## Screening point defects in crystals that contain carbon for a target change in volume per atom

Which of 12 point defects in crystals that contain carbon has a change in volume per atom of 0.489 %, within 0.100 %? The change in volume per atom is calculated with PET-OMat-S in UPET 0.3.1, one candidate at a time. The table below lists the distance to the site's neighbours of every candidate, taken from earlier calculations.

\begin{tabular}{lrrr}
\hline
candidate & crystal structure & defect & mean distance to neighbours (Å) \\
\hline
TiNb5C3N3 & Cm & 11.1\% O & 2.3726 \\
MgCN2 & P6\_3/mmc & 12.5\% B & 1.3316 \\
ZrHf7C8 & P4/mmm & 12.5\% S & 2.4162 \\
Al2CS & R3m & As-doped, −2\% biaxial strain in the (0001) plane, cell of 28 atoms & 2.3573 \\
VTl2CS & P-6m2 & 12.5\% Pb & 2.7656 \\
Si6Ge5C & P3m1 & Sb-doped, cell of 36 atoms & 2.5695 \\
SnC & P3m1 & Sb-doped, cell of 30 atoms & 2.1696 \\
Ti3InC & Pm-3m & 8.33\% Ta & 2.1752 \\
Ta4CN & P-3m1 & Nb-doped, cell of 24 atoms & 2.2079 \\
Si2Ge2SnC & P3m1 & 25\% B, −2\% biaxial strain in the (0001) plane & 1.5674 \\
Si7C & R3 & Al-doped, cell of 32 atoms & 2.4766 \\
Nb2AlC & R-3m & N-doped, cell of 28 atoms & 2.1777 \\
\hline
\end{tabular}

For point defects in crystals that contain carbon, earlier results show that distance to the site's neighbours and change in volume per atom mostly rise together: a larger distance to the site's neighbours usually means a larger change in volume per atom. The choice follows from this. First, ZrHf7C8 with 12.5% S is calculated. The result is 4.869 %. This is too high, so the next candidate should have a smaller distance to the site's neighbours: MgCN2 with 12.5% B, with 1.3316 Å. It gives 0.463 %. This is the crystal we were looking for, so the search ends here.